**Crystals with the rock-salt structure: screening for a target effective electron mass**

Of 8 crystals with the rock-salt structure, the one whose effective electron mass equals 0.408 mₑ to within 0.009 mₑ is to be identified. Calculations are done singly, with TASK using GPAW 26.7.0. The geometries were not relaxed in these calculations but taken from an earlier relaxation with PBEsol.

The table below lists the band gap of the candidates, taken from previous calculations.

```json
[
  {"candidate": "PbS", "band gap (eV)": 1.26},
  {"candidate": "CaSe", "band gap (eV)": 3.34},
  {"candidate": "CsF", "band gap (eV)": 8.00},
  {"candidate": "NaF", "band gap (eV)": 10.35},
  {"candidate": "KF", "band gap (eV)": 10.07},
  {"candidate": "RbF", "band gap (eV)": 9.30},
  {"candidate": "LiF", "band gap (eV)": 12.90},
  {"candidate": "BaSe", "band gap (eV)": 3.35}
]
```

For crystals with the rock-salt structure, previous results indicate that the effective electron mass is mostly larger when the band gap is larger. This is used to order the candidates.

First, RbF was calculated, giving 0.506 mₑ. The result exceeds the target. The next candidate is therefore BaSe, whose band gap is smaller at 3.35 eV. Its result was 0.410 mₑ. The result matches the target of 0.408 mₑ, so this is the crystal that was looked for. The search took two runs.